# Matching a target band gap within crystals of space group P4/nmm

Find one of 12 crystals of space group P4/nmm whose band gap is 5.33 eV, within 0.20 eV. You compute the candidates one after another using PW91 in FLEUR. The crystal structures were relaxed with r2SCAN before these calculations.

The table gives the mean atomic mass, already known, for every candidate.

```
candidate  mean atomic mass (u)
CdSnO2                     65.8
SrClF                      47.4
NaMnBi                     95.6
BaClF                      63.9
LaPd2Sb2                  119.1
PbClF                      87.2
BaZnAsF                    74.2
YPd2Sb2                   109.1
LaRh2As2                   98.9
LiLaBi2                   141.0
BaCdPF                     74.9
GeClF                      42.4
```

For crystals of space group P4/nmm, previous calculations show that mean atomic mass and band gap mostly move in opposite directions. A higher mean atomic mass thus points to a smaller band gap, and we choose accordingly.

The search begins with LaPd2Sb2. The calculation yields a band gap of 0.00 eV. To raise the value, you take SrClF, with a lower mean atomic mass (47.4 u), and obtain 5.93 eV. From a linear estimate, the target sits at a mean atomic mass of about 54.7 u. BaClF, with 63.9 u, is the nearest candidate left and gives 5.44 eV. The value is close enough to 5.33 eV, so this crystal is the answer.